Among 11 crystals that contain gallium, which one reaches a band gap of 0.5 eV within 0.1 eV? LDA calculations in CP2K 2026.2 test one candidate at a time. Before these calculations, the structures had been relaxed with PBEsol.

The mean atomic mass of each candidate is already known:

\begin{tabular}{lrr}
\hline
candidate & structure & mean atomic mass (u) \\
\hline
Al2GaInN4 & P1 & 37 \\
AlGa2As3 & P3m1 & 65 \\
Al2Ga2AsP3 & Pm & 45 \\
Ga3SbAs2 & P3m1 & 80 \\
Al7GaP8 & R3m & 32 \\
GaCuO2 & P6\_3/mmc & 41 \\
ScAlGaInO6 & R3 & 35 \\
AlGa4P2N3 & R3m & 41 \\
AlGaIn2Sb4 & Pm & 102 \\
AlGaO3 & R3c & 29 \\
YScGa2O6 & R3 & 37 \\
\hline
\end{tabular}

The search is guided by a trend seen in earlier results for crystals that contain gallium: where the mean atomic mass is higher, the band gap is mostly smaller. For the first candidate, ScAlGaInO6, the band gap comes out as 3.0 eV. This is too high, so the next candidate has a higher mean atomic mass: Ga3SbAs2, at 80 u. It gives 0.0 eV. Drawing a straight line through the last two results gives a mean atomic mass of about 72 u. AlGa2As3, with 65 u, lies nearest and yields 0.5 eV. The result lies within the tolerance, so this crystal is the one sought. The search took three runs.